Among 13 crystals that contain scandium, one with an elastic constant C11 of 84 GPa, to within 9 GPa, is sought. Each candidate is calculated in turn with SevenNet-0 in SevenNet. Earlier calculations provide the volume per atom of all candidates. They are listed here.

| candidate | volume per atom (Å³) |
|---|---|
| Sc4InN5 (R-3m) | 11.73 |
| ScAl2GaSb4 (P4/mmm) | 24.56 |
| ScNbInC (P6_3mc) | 17.01 |
| ScPt (CsCl type) | 18.10 |
| ScInSe3 (P6_3/mmc) | 27.39 |
| LaSc2TiO6 (P-3m1) | 13.54 |
| Ba3Sc2HfO9 (P-3m1) | 14.96 |
| ScGaAu2O4 (P-3m1) | 13.41 |
| YScAl2In2N6 (P3m1) | 11.62 |
| ScAlGaInS6 (R3) | 20.02 |
| LiSc2Co (Heusler) | 16.89 |
| YScN2 (P4/nmm) | 13.27 |
| Sc2GeTe4 (I-4m2) | 29.63 |

The choice among crystals that contain scandium is guided by earlier results. Within crystals that contain scandium, a larger volume per atom mostly comes with a lower elastic constant C11.

For ScPt, the first candidate, the elastic constant C11 comes out as 133 GPa. This is too high, so a crystal with a larger volume per atom is next: ScAl2GaSb4, at 24.56 Å³. It gives 88 GPa. The search ends with this crystal, which meets the target of 84 GPa after two runs.